**The lattice parameter a across crystals with the Heusler structure and the search for a match**

Among 12 crystals with the Heusler structure, we look for one with a lattice parameter a of 6.0713 Å, within 0.0200 Å, calculating the lattice parameter a with rev-vdW-DF2 in VASP 6.6.1 for one candidate at a time.

For guidance we list the known mean atomic mass of each candidate:

```
candidate,mean atomic mass (u)
Cu2AgRh,84.47
CoRu2Sn,94.95
TiInNi2,70.02
FeRu2Sn,94.17
LiIn2Sn,88.82
TiNi2Sn,70.99
BeFeCo2,45.68
TiGaNi2,58.74
TiZnNi2,57.66
ZnCu2Pd,74.72
LiPd2Sn,84.62
TiAlNi2,48.06
```

Earlier work on crystals with the Heusler structure shows that their mean atomic mass and lattice parameter a mostly rise together: a higher mean atomic mass tends to mean a larger lattice parameter a. This informs our choice.

The first candidate is TiGaNi2, with a lattice parameter a of 5.8512 Å.

The result falls short of the target, which points to a higher mean atomic mass. We therefore take TiInNi2 (70.02 u) and obtain 6.0826 Å.

This is close enough to 6.0713 Å to satisfy the tolerance, and we take this crystal as the result.